# Finding the biaxial strain in the (0001) plane that gives LaLuBiAs (R3m) a chosen density

The task is to find the biaxial strain in the (0001) plane at which LaLuBiAs (R3m) has a density of 8.743 g/cm³, give or take 0.020 g/cm³. We use PBEsol in VASP and try one setting after another. Only -1.5, 0, +1.5 and +3 % are available as settings for the runs, and any answer must be chosen from among them.

To get started, we calculate at -1.5 % and obtain 8.876 g/cm³. Since the result so far is too high and since stretching a crystal usually lowers its density, the sensible next step is +1.5 %. Running it gives 8.628 g/cm³.

A straight line through the last two runs reaches the target at about +0.1 %. The nearest setting available is 0 %, and it gives 8.749 g/cm³. This is close enough to 8.743 g/cm³ to count as a match, so no further runs are needed. In total we made three runs.